Finding the strain along [100] under uniaxial stress that gave LaHfNO2 (I2_12_12_1) a set transverse strain

Calculations with PBEsol in VASP were used to find the strain along [100] under uniaxial stress that brought the transverse strain of LaHfNO2 (I2_12_12_1) to 0.237 %, within 0.020 %. Settings available for the runs: -1, -0.5, +0.5 and +1 %. Nothing in between could be run.

Started at -0.5 %. Result: 0.111 %. Result too low. Because a crystal that is stretched in one direction usually shrinks across it, the search moved to -1 %, which returned 0.224 %. The search ended here, since the result was inside the tolerance. Total: two runs.